### TaW2 (Fmmm): adjusting biaxial strain in the (001) plane to obtain a required maximum zone-centre phonon frequency without LO shift

For TaW2 (Fmmm), the question is which biaxial strain in the (001) plane yields a maximum zone-centre phonon frequency without LO shift of 177.88 cm⁻¹, within 0.50 cm⁻¹. The answer is sought through MACE-MPA-0 calculations performed with MACE. Results can be obtained at -2.4, -1.2, 0, +1.2 and +2.4 %. Intermediate or additional settings are not available.

Starting at 0 %, the value obtained is 183.75 cm⁻¹. The value exceeds the target, and one run alone does not indicate the direction of change. A second run at -1.2 % yields 185.74 cm⁻¹. A linear estimate from the last two results places the target near +3.5 %. At +2.4 %, the closest setting available, the value is 177.68 cm⁻¹. The target is thereby reached within the tolerance, which ends the search after a total of three runs.